The aim is to find, among 10 crystals that contain carbon, a crystal with a Debye temperature of 473.54 K, to within 20.00 K. Each candidate is calculated in turn with PBE in CP2K 2026.2.

Known values of the mean atomic mass for the candidates:

```
candidate,structure,mean atomic mass (u)
Rb4PdPtC4,C2/m,69
Ge3C,R3m,57
SiC,Imm2,20
SiCO4,F-43m,17
NbSiC2,P-4m2,36
Si3C,P-4m2,24
TaGaC2,R3m,69
TaC,WC type,96
KYC4,C2/m,29
ZrAlC2,P4/mmm,36
```

Guide for the choice: in earlier results for crystals that contain carbon, crystals with a higher mean atomic mass have mostly had a lower Debye temperature.

The first candidate is Ge3C, and its Debye temperature comes out as 396.63 K. Since the value falls short, I move to a lower mean atomic mass and choose NbSiC2 (36 u). The result is 472.98 K. This is the crystal I was looking for, so the search ends here.